**Searching among crystals that contain lead for a crystal with a prescribed elastic constant C12**

We search 13 crystals that contain lead for a crystal with an elastic constant C12 of 42.3 GPa, accepting deviations up to 4.0 GPa. Each candidate is calculated separately with PBE in VASP 6.6.1. The table below gives, for each candidate, the formation energy obtained in earlier calculations.

| candidate | formation energy (eV/atom) |
|---|---|
| YPbPSe (P4/mmm) | −0.991 |
| Ge2PbSe3 (P-3m1) | −0.310 |
| SnPbTe2 (P4/mmm) | −0.344 |
| LiPbI3 (cubic perovskite) | −0.657 |
| NbPbAsO6 (P312) | −1.804 |
| Mg2PbP2 (P-4m2) | −0.262 |
| RuPbO3 (cubic perovskite) | −0.932 |
| CaPbTe2 (P4/mmm) | −1.027 |
| Sc2SnPbO6 (R-3) | −2.373 |
| LaPb3 (Cu3Au type) | −0.453 |
| TiSnPb2O6 (P4/mmm) | −1.820 |
| Pb2SeS (P3m1) | −0.480 |
| MgPbO3 (R3c) | −1.620 |

For crystals that contain lead, earlier results indicate that a higher formation energy mostly comes with a lower elastic constant C12, so the next candidate is picked accordingly.

We begin with YPbPSe, and the calculation gives 61.4 GPa.

To bring the value down toward the target, a crystal with a higher formation energy is chosen next: Pb2SeS, at −0.480 eV/atom, which gives 49.3 GPa.

The result is above the target, so we continue with SnPbTe2, a candidate with a higher formation energy (−0.344 eV/atom), and obtain 41.9 GPa.

This lies within the tolerance around the target of 42.3 GPa, so this crystal is the one sought, found after three runs.